## Search among point defects in crystals that contain nitrogen by defect formation energy

Calculations with r2SCAN in the unnamed plane-wave code, done for one candidate at a time, are used to find which of 12 point defects in crystals that contain nitrogen has a defect formation energy of 3.8 eV, within 0.3 eV. For each candidate, earlier calculations provide the outward shift of the neighbours:

| candidate | crystal structure | defect | mean outward shift of neighbours (Å) |
|---|---|---|---|
| TiTaNb2N4 | P3m1 | Ti vacancy, +1.5% biaxial strain in the (0001) plane, cell of 31 atoms | 0.08 |
| TaMoN2 | P-6 | Ta vacancy (3-fold site), cell of 35 atoms | 0.00 |
| AlGa2As2N | Pm | Al vacancy (next to 4 As), cell of 23 atoms | −0.30 |
| Nb2WCN2 | P3m1 | Nb vacancy (next to 3 C and 3 N), cell of 23 atoms | 0.06 |
| YSc2Ga2N5 | R-3m | N vacancy (next to 3 Ga and 3 Sc), cell of 29 atoms | 0.08 |
| LiGe2N3 | Cmc2_1 | Ge vacancy, cell of 35 atoms | 0.13 |
| ZrTiNbN3 | Imm2 | Zr-on-Nb antisite, cell of 30 atoms | 0.00 |
| Ta5NbN6 | Pm | Nb-on-Ta antisite (site 3 of 5), cell of 24 atoms | 0.01 |
| YGa2N3 | P3m1 | Y vacancy, cell of 23 atoms | −0.03 |
| ZrHfNbN3 | Imm2 | Zr vacancy, cell of 29 atoms | 0.07 |
| ScAlIn3N5 | R3m | N vacancy (site 2 of 5), cell of 29 atoms | −0.11 |
| SiGe2Sn3N8 | Pm | Sn vacancy (site 1 of 3), cell of 27 atoms | 0.10 |

Guiding the choice is a trend seen in earlier results for point defects in crystals that contain nitrogen: a larger outward shift of the neighbours mostly goes with a higher defect formation energy.

Starting with the Sn vacancy in SiGe2Sn3N8, the calculation gives 7.8 eV. With the value above the target, the Y vacancy in YGa2N3 is tried next for its smaller outward shift of the neighbours of −0.03 Å. The result is 4.6 eV. Next is the N vacancy in ScAlIn3N5, with an outward shift of the neighbours of −0.11 Å, closest among the remaining candidates to the estimate of −0.06 Å from a straight line through the last two results. It gives 2.0 eV. In total, three runs were made. The results of those runs and the rule used to choose candidates suggest that the wanted crystal should have an outward shift of the neighbours from −0.11 Å to −0.03 Å. No candidate left untried lies in that range. The closest result was 4.6 eV, for the Y vacancy in YGa2N3.